Target: a minimum direct gap of 0.482 eV for GaIn5P6 (P3m1), within 0.004 eV. Setting to vary: strain along [0001] under uniaxial stress. Each value is calculated with PBEsol in VASP 6.6.1. Only -1.5, -0.75, 0, +0.75 and +1.5 % can be used as settings.

We start at 0 %. The result is 0.460 eV. The result lies below the target. To see which way to move, we run at +0.75 %. The value there is 0.436 eV. From the last two runs, a linear estimate gives about -0.69 %. The closest setting we can use is -0.75 %. This gives 0.480 eV. This is within the tolerance. The search ends after three runs.